Tuning the minimum direct gap of GeSnO4 (Pmn2_1) by biaxial strain in the (010) plane

The question is at which biaxial strain in the (010) plane the minimum direct gap of GeSnO4 (Pmn2_1) comes to 1.05 eV to within 0.04 eV. It is answered by calculations with PBE in Quantum ESPRESSO. The protocol allows calculations at -3, -2, -1 and 0 % and at no intermediate or further settings.

First setting: 0 %. Result: 0.63 eV.

Since the result at the extreme setting was already too low, the search continues on the one remaining side with -2 %, which gives 0.97 eV.

The step went in the right direction but not far enough, so the next run is at -3 %, further on. It gives 1.17 eV.

Settings -3 % and -2 % are neighbours, and the target of 1.05 eV lies between their results. Neither result is acceptable. The closest is that for -2 %, namely 0.97 eV, and linear interpolation between the two suggests the target would be met at about -2.4 %.

Each of the runs described is set out in the table that follows, in the order performed.

```
strain (%)	minimum direct gap (eV)
0	0.63
-2	0.97
-3	1.17
```